Search over biaxial strain in the (001) plane for a wanted minimum direct gap in LiNbSO2 (Cc)

At which biaxial strain in the (001) plane does the minimum direct gap of LiNbSO2 (Cc) reach 0.85 eV, within 0.01 eV? Answered by PBE calculations in CP2K. Geometries come from an earlier relaxation with PBEsol. The settings are limited to 0, +0.75, +1.5 and +2.25 %.

The first setting, +0.75 %, gives 0.91 eV.

Too high. A second run at +1.5 % shows which way to go. It gives 0.87 eV.

Right direction, not far enough. Next +2.25 %: 0.82 eV.

+1.5 % and +2.25 % are neighbouring settings, and the target of 0.85 eV falls between their results, yet neither result is within tolerance. The search ends without a match. The closest result is 0.87 eV, for +1.5 %. Linear interpolation puts the target at about +1.80 %.